## Finding the biaxial strain in the (001) plane that gives V3O5 (C2/c) a target density

This search looks for the biaxial strain in the (001) plane at which V3O5 (C2/c) reaches a density of 5.01 g/cm³, within 0.01 g/cm³. I ran the calculations with PBEsol in VASP. Only the settings -3, -2, -1 and 0 % are open to me for calculations.

The first run, at 0 %, gave 4.85 g/cm³.

At this point the result is too low. I know that stretching a crystal usually lowers its density, so the next setting to try is -1 %. It gave 4.90 g/cm³.

The linear estimate from the two latest runs is -3.2 %. Taking the nearest setting, -3 %, I obtained 5.01 g/cm³.

The result lies within the tolerance of the target, so no further runs are needed.